**Finding a crystal with a chosen formation energy among crystals of space group P-3m1**

The target is a formation energy of −1.405 eV/atom, within 0.050 eV/atom, among 14 crystals of space group P-3m1. Calculations with PBE+D3(BJ) in VASP were done for one candidate at a time. For each of the candidates, the mean nearest-neighbour distance is known from previous calculations. These values are given below.

| candidate | mean nearest-neighbour distance (Å) |
|---|---|
| VSn3Se4S4 | 2.590 |
| InCuI4 | 2.933 |
| VPtSe4 | 2.513 |
| Zn2Ga2Te5 | 2.799 |
| NbSnSe4 | 2.659 |
| Sb3TeSe2 | 2.890 |
| HfNbS4 | 2.501 |
| In3Ag | 3.050 |
| TiSn2S6 | 2.526 |
| Mo2TeSe3 | 2.563 |
| Li2Ag4S3 | 2.536 |
| InAgI4 | 3.013 |
| InAuI4 | 3.009 |
| Hf5Se2S8 | 2.553 |

Among crystals of space group P-3m1, previous results show that the formation energy is mostly higher where the mean nearest-neighbour distance is larger, so the choice was guided by the mean nearest-neighbour distance.

The search started with VPtSe4, giving a formation energy of −0.477 eV/atom. The value is above the target, so the next candidate has a smaller mean nearest-neighbour distance. This is HfNbS4 (2.501 Å), which gives −1.382 eV/atom. As this falls within the tolerance, this crystal is the one sought, and no further crystals were examined.